This section determines the biaxial strain in the (001) plane at which NiPtSiGe (Pm) has a strain normal to the plane of 1.313 %, to within 0.300 %, using PBE calculations in SIESTA. Only a fixed set of settings could be run, namely -2.4, -1.2, +1.2 and +2.4 %.

The first run, at -2.4 %, gave 2.908 %. It is known that a crystal that is stretched in a plane usually gets thinner across it. Because the current value was too high, this pointed to +1.2 % as the next setting, and the run there gave -1.228 %.

The last two runs, joined by a straight line, point to about -1.0 %. I therefore calculated at -1.2 % and obtained 1.443 %. This falls within the tolerance, and the search was complete.